**Finding the strain along [0001] under uniaxial stress that gives TiS (NiAs type) the desired uniaxial stress**

This section follows a search for the strain along [0001] under uniaxial stress that brings the uniaxial stress of TiS (NiAs type) to 1.2 GPa, with a tolerance of 0.2 GPa, based on PBE runs in VASP. Runs are available at -1, -0.5, +0.5 and +1 % and at no other settings, which means the setting in question can only be one of these.

Starting at −0.5 %, the calculation gives −1.2 GPa. It is known that more stretching needs more tensile stress. With the current value too low, this pointed the search toward +0.5 %, and the run there gave 1.2 GPa. This satisfies the tolerance, and the search is complete.